Among 15 crystals of space group P-4m2 that contain nitrogen, one with a lattice parameter a of 2.7717 Å, within 0.0300 Å, is sought. The lattice parameter a is calculated for one candidate after another with LDA in Quantum ESPRESSO. Each candidate is listed below with its mean atomic mass, known in advance.

```
candidate  mean atomic mass (u)
GaSbN2                       55
ScInN2                       47
Al2AsN                       36
InBN2                        38
KNbCuN2                      45
AlBN2                        16
RbGaCuN2                     49
Cu2NF                        40
B2PN                         17
GaInN2                       53
Ga2AsN                       57
KTiCuN2                      36
B2AsN                        28
Al2PN                        25
GaAlN2                       31
```

Earlier results for crystals of space group P-4m2 that contain nitrogen show that a higher mean atomic mass mostly goes with a larger lattice parameter a. This is used to guide the choice.

1. GaAlN2 is calculated first and yields 3.1184 Å.
2. The result exceeds the target, and a candidate with a lower mean atomic mass is therefore chosen, namely B2PN (17 u). It yields 2.8656 Å.
3. Since the target has been exceeded, AlBN2 is chosen for its lower mean atomic mass of 16 u, and it gives 2.7765 Å.

This crystal matches the target of 2.7717 Å, and the search is stopped.